**The pressure that gives LuNbO4 (P-4m2) a chosen volume per atom**

At which pressure does the volume per atom of LuNbO4 (P-4m2) come to 10.558 Å³, within 0.040 Å³? Calculations with PBEsol in VASP 6.6.1 answer this. Only the settings 0, 5, 10 and 20 GPa are available for this search.

The initial setting is 0 GPa, and the result is 10.846 Å³.

The current value is too high. It is known that pressure lowers the volume per atom. This points the search to 5 GPa, and the run there gives 10.578 Å³. This lies within the tolerance, so the search stops here.